The volume per atom of C (diamond) as a function of pressure

To determine the pressure that gives C (diamond) a volume per atom of 5.528 Å³ (within 0.010 Å³), I performed calculations with r2SCAN in VASP. Calculations are available only at the following settings: 0, 5, 10, 15 and 20 GPa.

I started the search at 0 GPa, where the value comes out as 5.649 Å³. The value so far is too high. Since pressure lowers the volume per atom, I move to 5 GPa, which gives 5.588 Å³. A linear estimate from the last two results places the target near 9.9 GPa. I therefore ran at 10 GPa, the closest setting available, which gives 5.529 Å³. This meets the target of 5.528 Å³ within the tolerance, which concludes the search.

For reference, I collect every run from this section in the following table, in the order in which they were carried out.

| pressure (GPa) | volume per atom (Å³) |
|---|---|
| 0 | 5.649 |
| 5 | 5.588 |
| 10 | 5.529 |